The target was a density of 6.85 g/cm³, within 0.01 g/cm³, for BaFeO3 (cubic perovskite), to be reached by choosing the biaxial strain in the (001) plane. The calculations were done with PBEsol in Quantum ESPRESSO 7.5. Only -1, -0.5, 0, +0.5 and +1 % were available as settings for the runs.

The search began at 0 %, which gave 6.80 g/cm³.

At this point the result was too low. It is known that stretching a crystal usually lowers its density, so the search moved to -1 %. This gave 6.88 g/cm³.

The straight line through the two latest points met the target at about -0.62 %. At -0.5 %, the nearest available setting, the result was 6.84 g/cm³.

With 6.84 g/cm³ at -0.5 %, the target was met and the search stopped after three runs.

All runs described above are listed below in the order in which they were carried out.

| strain (%) | density (g/cm³) |
|---|---|
| 0 | 6.80 |
| -1 | 6.88 |
| -0.5 | 6.84 |